Search for a target formation energy among crystals of space group I-4

Out of 11 crystals of space group I-4, I wanted one whose formation energy came to -1.7193 eV/atom within 0.1000 eV/atom. I ran LDA calculations in VASP, one candidate after another.

Values of volume per atom for all candidates were available from earlier calculations, as follows:

```
candidate   volume per atom (Å³)
Pd3P                      13.708
BaCaHfTiO6                12.388
BeTeO4                    14.051
SrCaZrTiO6                12.048
ZnAlBiS4                  23.074
AgAuHgSiS4                21.053
ZnAlGaSe4                 22.855
Ga5As4P                   21.558
Hf5SiN8                   12.329
SiGe5N8                   10.795
Al4Sb2AsP                 24.727
```

For crystals of space group I-4, a larger volume per atom had mostly gone with a higher formation energy in earlier results. I chose candidates with that in mind.

1. The first candidate was ZnAlGaSe4, and its formation energy came out as -0.7051 eV/atom.
2. Since the value was too high, I went for AgAuHgSiS4, with a smaller volume per atom of 21.053 Å³. It came out at -0.3357 eV/atom.
3. The step to AgAuHgSiS4 led away from the target, against expectation, so the volume per atom did not tell the whole story. The search continued. Since the value was too high, I went for BeTeO4, with a smaller volume per atom of 14.051 Å³. It came out at -1.6536 eV/atom.

Since that was close enough to -1.7193 eV/atom, this crystal was the one sought.